Using vdW-DF-cx in SIESTA, we calculate the band gap of 14 crystals that contain zinc one by one until a value of 1.640 eV, within 0.100 eV, is found. Structural relaxation had been carried out with PBEsol before the present calculations. The mean atomic mass, known beforehand for all candidates, is given in the table below.

```
candidate  structure  mean atomic mass (u)
Nb3Zn           Pmm2                 86.02
Na2Zn2SeC       P4mm                 44.62
ZnHgSO          P3m1                 78.51
ZnCd3Se4        Cmmm                 89.81
Zn4CdSe5       I-4m2                 76.88
Hf3Zn           Pmm2                150.21
NaZnAs        P4/nmm                 54.43
Zn5TeS4        I-4m2                 58.27
ZnCdW2O8          P2                 56.12
ZnGeO3           R32                 37.20
La2MnZnO6        R-3                 49.41
ZnSnO3           R32                 46.42
ZnSiO3           R32                 28.29
Zn2NiPt         Pmmm                 96.13
```

Earlier results for crystals that contain zinc link a higher mean atomic mass to a smaller band gap in most cases, and the candidates are chosen accordingly.

For Nb3Zn, the first candidate, the band gap comes out as 0.000 eV.

To raise the result, we select ZnGeO3, with a lower mean atomic mass of 37.20 u. Its value is 1.621 eV.

This crystal is therefore the one sought, found after two runs.